At what biaxial strain in the (001) plane does the strain normal to the plane of CdCu2SnO4 (C2/m) reach 0.9 %, to within 0.2 %? We answer this with calculations using r2SCAN in VASP 6.6.1. We can carry out runs at -1.5, -0.75, +0.75 and +1.5 % and at no other settings.

Our first calculation is made at +1.5 %. It gives -1.6 %. So far the value is too low. Physics gives a clear hint here: a crystal that is stretched in a plane usually gets thinner across it. Following that hint, we move to -0.75 % and obtain 0.8 %. This result lies within the tolerance, which completes the search.